Target: a band gap of 2.246 eV, within 0.090 eV, among 9 sheets that contain iodine. Each candidate is calculated in turn with rev-vdW-DF2 in Quantum ESPRESSO. For each candidate, the mean nearest-neighbour distance is already known from earlier calculations:

| candidate | form | mean nearest-neighbour distance (Å) |
|---|---|---|
| GeI2 | 4 layers | 3.0175 |
| SrPbPI | turned 180°, Pb over Sr | 2.9953 |
| Ge2IN | 2 layers | 2.1894 |
| PbIBr | single layer | 3.1241 |
| TlAuI4 | single layer | 2.8197 |
| TiAsI | single layer | 2.6303 |
| SbI3 | 2 layers | 3.0387 |
| TlI | 4 layers | 3.3306 |
| YCI | single layer | 2.2539 |

Guided by earlier results for sheets that contain iodine, where a larger mean nearest-neighbour distance mostly came with a larger band gap, the search picks candidates accordingly. A first calculation for YCI returns 0.000 eV. Next, PbIBr, picked for its larger mean nearest-neighbour distance of 3.1241 Å because the last value was too low. It returns 2.706 eV. Drawing a straight line through the last two points places the target near a mean nearest-neighbour distance of 2.9762 Å. SrPbPI (2.9953 Å) is nearest among those left and gives 0.000 eV. Linear estimate from the last two results: a mean nearest-neighbour distance of about 3.1022 Å. The closest candidate left is SbI3, at 3.0387 Å, which yields 2.065 eV. After four runs, the search ends without a candidate. The guiding rule and the data collected place the required mean nearest-neighbour distance between 3.0387 Å and 3.1241 Å, and no remaining untried candidate lies there. Closest result: SbI3, with 2.065 eV.